## Which strain along [0001] under uniaxial stress gives AlIn2N3 (P-3m1) the wanted elastic constant C13

Goal: find the strain along [0001] under uniaxial stress at which the elastic constant C13 of AlIn2N3 (P-3m1) reaches 86.62 GPa, within 2.00 GPa. Calculations with PBEsol in Quantum ESPRESSO are used to answer this. Available settings for the runs: -2.4, -1.2, 0, +1.2 and +2.4 %, and no others.

The search starts at 0 %, which gives 96.64 GPa. That is too high, and one run does not show which way to move, so a second run goes at +1.2 %. It gives 85.88 GPa. That is within tolerance, so the search stops here. Exactly 86.62 GPa would correspond to about +1.12 %, interpolated between runs.